**Volume per atom of HgZnTe2 (P3m1) as a function of strain along [0001] under uniaxial stress**

The aim was to find the strain along [0001] under uniaxial stress that brings the volume per atom of HgZnTe2 (P3m1) to 30.00 Å³, within 0.01 Å³. I calculated it with LDA in GPAW 26.7.0. I can only run the calculation at the following settings: 0, +0.5, +1 and +1.5 %.

A first calculation at 0 % gives 29.81 Å³. So far the value is too low. Since stretching a crystal usually gives it more volume, I moved to +1 %, which gives 29.94 Å³. A straight line through the last two runs reaches the target at about +1.46 %. The nearest setting available is +1.5 %, which gives 30.00 Å³. With this result the search is finished, after three runs in total.